## Tuning the band gap of Ga3InCd2O8 (R-3m) by biaxial strain in the (0001) plane

Which biaxial strain in the (0001) plane gives Ga3InCd2O8 (R-3m) a band gap of 1.435 eV within 0.002 eV? Calculations with PBE in FLEUR answer this. All structures were taken from an earlier relaxation with PBEsol. Runs are restricted to -1.2, 0, +1.2 and +2.4 %, with no intermediate settings possible.

We start at 0 % and obtain 1.430 eV. The value is too low, but a single point gives no direction. At +2.4 % the result is 1.325 eV.

The change was in the wrong direction. A run at -1.2 %, on the opposite side, yields 1.434 eV. This meets the target within the tolerance, which ends the search.